Identifying a crystal among sheets that contain hydrogen with a required ionisation energy

Which of 8 sheets that contain hydrogen has an ionisation energy of 4.799 eV, within 0.100 eV? The ionisation energy is calculated for one candidate at a time with r2SCAN+rVV10 in VASP. The table below lists the band gap of each candidate, taken from previous calculations.

```
candidate,form,band gap (eV)
MgH2O2,single layer,3.97
NiH2O2,3 layers,1.95
SiH,2 layers,2.36
CdH2O2,3 layers,2.40
SnPHO3,2 layers,3.98
GeH,2 layers,1.46
CrH2O2,2 layers,1.02
FeH2O2,2 layers,0.21
```

Previous calculations on sheets that contain hydrogen show that a higher ionisation energy is mostly found together with a larger band gap. The next candidate is chosen with this in mind.

For the first candidate, CdH2O2, the ionisation energy comes out as 4.505 eV. Since the value falls short of the target, the next candidate has a larger band gap. This is MgH2O2 (3.97 eV), which yields 4.734 eV. Since the value is sufficiently close to the target of 4.799 eV, this is the crystal that was being looked for. The search required two runs.